For W (bcc), we want to find the share of W replaced by Co at which the lattice parameter a comes to 3.1687 Å, within 0.0020 Å. We answer this with calculations using PBE in VASP. To answer this, we work with a short list of settings: 0, 3.12, 6.25 and 12.5 %. No other settings can be used for the runs.

The search starts at 12.5 %, where the result is 3.1499 Å. A value that is too low at an extreme setting narrows the search a good deal: only the settings on one side are left. Following this, we move on to 6.25 %. The calculation gives 3.1694 Å. This is close enough to the target of 3.1687 Å, so the search ends after two runs.